A target band gap among crystals of space group C2/m

The task: find one of 9 crystals of space group C2/m whose band gap is 3.3 eV, within 0.1 eV. We calculate candidates one by one with PBEsol in SIESTA 5.4.2. The crystal structures come from an earlier relaxation with r2SCAN.

For all candidates the mean atomic mass is known in advance. Here it is:

| candidate | mean atomic mass (u) |
|---|---|
| Mg4Zn2CdO7 | 32.31 |
| YIn4N5 | 61.82 |
| NbWSi2Ge2 | 79.70 |
| YGa4N5 | 43.78 |
| Co2As2O7 | 34.52 |
| ZrHfCo4Si4 | 61.78 |
| La2LuAlO6 | 57.58 |
| Al5InN6 | 27.81 |
| TaAsP | 95.62 |

Among crystals of space group C2/m, a higher mean atomic mass mostly goes with a smaller band gap, as earlier results show. This guides our next pick.

Mg4Zn2CdO7 goes first. It gives 1.6 eV. Below the target. Next comes Al5InN6, with a lower mean atomic mass of 27.81 u. It gives 3.3 eV. This is within the tolerance of the target, and the search stops after two runs.